Which of the single layers has the wanted electron affinity

There are 13 single layers to choose from. We want one whose electron affinity is 3.87 eV, to within 0.08 eV. The electron affinity is calculated for each candidate in turn, with GPAW at the HSE06@PBE level. The geometries come from an earlier relaxation with PBE+D3(BJ).

The table below shows the band gap for each candidate. These values come from earlier calculations.

```
candidate	band gap (eV)
Bi2Sb4Te6Se3	1.146
In2Cd2O5	1.915
Hf2Se3S	1.399
Hg2SiO4	4.485
YCl3	6.620
BiSbTeSe2	1.384
SiGeP2	2.386
NbI2O	1.641
CaCdH4O4	4.442
Au2WS4	1.849
MgHgI4	2.927
MgCdCl4	5.581
Pd3P2S8	2.966
```

Among single layers, a larger band gap mostly goes with a smaller electron affinity. This comes from earlier results. It helps us pick the next candidate. We start with Au2WS4. The result is 3.63 eV. The result is below the target. The next candidate should have a smaller band gap. We take Hf2Se3S, whose band gap is 1.399 eV, and get 4.69 eV. The last two results suggest, by a straight line, a band gap of about 1.747 eV. Among those left, NbI2O is nearest with 1.641 eV. It yields 3.86 eV. This crystal meets the target of 3.87 eV within the tolerance. We stop here, after three runs.